The exercise asked which of 11 crystals of space group Cm that contain sulfur had a formation energy of -0.26 eV/atom, within 0.05 eV/atom. The formation energy was calculated with r2SCAN in GPAW, one candidate at a time. From earlier calculations, the volume per atom was available for all candidates, as shown here.

<table>
<tr><th>candidate</th><th>volume per atom (Å³)</th></tr>
<tr><td>CdCu2SiSeS3</td><td>19.93</td></tr>
<tr><td>Cd4TeSe2S</td><td>29.31</td></tr>
<tr><td>CaMg2CdS4</td><td>25.37</td></tr>
<tr><td>Ge2Sb2Te3S2</td><td>29.90</td></tr>
<tr><td>Bi2Sb2Te4SeS</td><td>33.24</td></tr>
<tr><td>ZrSnSe2S2</td><td>25.51</td></tr>
<tr><td>KPH2SO3</td><td>14.32</td></tr>
<tr><td>Zr2Hf2SeS7</td><td>23.79</td></tr>
<tr><td>Cd3Te2S</td><td>31.48</td></tr>
<tr><td>TiCu4GeS6</td><td>18.52</td></tr>
<tr><td>Ge3Sn2Se4S</td><td>24.80</td></tr>
</table>

The choice was guided by earlier results for crystals of space group Cm that contain sulfur: among them, a larger volume per atom mostly came with a higher formation energy.

The search started with KPH2SO3. Its formation energy was -1.60 eV/atom. The last value fell short of the target, so Cd4TeSe2S, with its larger volume per atom of 29.31 Å³, was calculated next, giving -0.70 eV/atom. The value lay below the target, so the search moved to a larger volume per atom. For Bi2Sb2Te4SeS, with 33.24 Å³, the calculation gave -0.24 eV/atom. With the value inside the tolerance around the target of -0.26 eV/atom, this crystal was the answer, found after three runs.